The task is to find, among 15 crystals that contain tellurium, a crystal whose maximum zone-centre phonon frequency without LO shift is 168 cm⁻¹ to within 9 cm⁻¹. Each candidate is calculated in turn with MACE-MPA-0, using MACE. From earlier calculations we know the mean nearest-neighbour distance of each candidate, and these values are collected in the table that follows.

| candidate | mean nearest-neighbour distance (Å) |
|---|---|
| CdSnTeSe (R3m) | 2.988 |
| HgTe (P3_221) | 2.753 |
| Pb2TeSe (P4mm) | 3.070 |
| AlCuTe2 (R3m) | 2.596 |
| Sn4TeSeS2 (C2/m) | 2.987 |
| CdPb4Te5 (C2/m) | 3.187 |
| GaTlTeSe (Fmmm) | 2.759 |
| Ge4Te3Se (P4/mmm) | 2.918 |
| GaInCdTe4 (P222) | 2.741 |
| Ag4TeSe5 (I4/m) | 2.748 |
| Cu3Te2Se (P-6m2) | 2.518 |
| Cd4HgTe3S2 (Cm) | 2.670 |
| SnPb4Te2Se3 (R3m) | 3.143 |
| TiCdTeO2 (P4/mmm) | 2.278 |
| BaAlGaTe4 (I222) | 2.803 |

Earlier results for crystals that contain tellurium show that those with a larger mean nearest-neighbour distance mostly have a lower maximum zone-centre phonon frequency without LO shift, and we use this to guide the choice of candidates.

1. As a first candidate we take GaTlTeSe, which gives 233 cm⁻¹.
2. Too high. A crystal with a larger mean nearest-neighbour distance should bring us closer, so we try Sn4TeSeS2 with 2.987 Å, which gives 163 cm⁻¹.

This crystal is therefore the one we were looking for, and the search ends here.